At which strain along [001] under uniaxial stress does the volume per atom of ZrSiO4 (I4_1/amd) reach 10.92 Å³, to within 0.01 Å³? Calculations with r2SCAN in the unnamed plane-wave code answer the question. The available runs cover -2.25, -1.5, -0.75 and 0 % and nothing in between.

A first run at -2.25 % returns 10.86 Å³.

The value so far is too low. Since stretching a crystal usually gives it more volume, the next setting to try is -0.75 %, which gives 10.92 Å³.

The value meets the target of 10.92 Å³ within the tolerance. The search is complete after two runs.